### Selecting a crystal by ionisation energy from films with (001) faces

This search looks for a crystal with an ionisation energy of 5.28 eV, within 0.08 eV, among 8 films with (001) faces. Each candidate in turn gets a PBE calculation in VASP 6.6.1. Before these calculations, we relax all crystal structures with r2SCAN.

For each candidate, earlier calculations supply the band gap, shown in the table that follows.

```
candidate       crystal structure             film  band gap (eV)
YSc4N5(001)                  I4/m            9.1 Å          0.167
Si(001)                   diamond  5.4 Å, H-capped          2.008
HfO2(001)                    Pbca            5.1 Å          3.269
Sc2TaNbO8(001)               Immm           10.3 Å          2.025
LuVO4(001)                 I4_1/a           11.0 Å          2.541
SiO2(001)                  rutile            6.7 Å          2.490
ZrO2(001)                  P2_1/c           10.3 Å          3.566
ZrHfO4(001)               P-42_1m           12.9 Å          3.584
```

The search draws on earlier results for films with (001) faces, which show that a larger band gap mostly comes with a higher ionisation energy. The first candidate is SiO2(001), with an ionisation energy of 6.78 eV. The result lies above the target. We move to a smaller band gap and take Si(001) (2.008 eV), which yields 5.38 eV. This is too high, so the next candidate has a smaller band gap: YSc4N5(001), at 0.167 eV. It gives 3.35 eV. The search ends here without a match. The results so far and the search rule place the wanted crystal at band gap between 0.167 eV and 2.008 eV, but none of the untried candidates falls in that range. The closest result is that of Si(001), at 5.38 eV.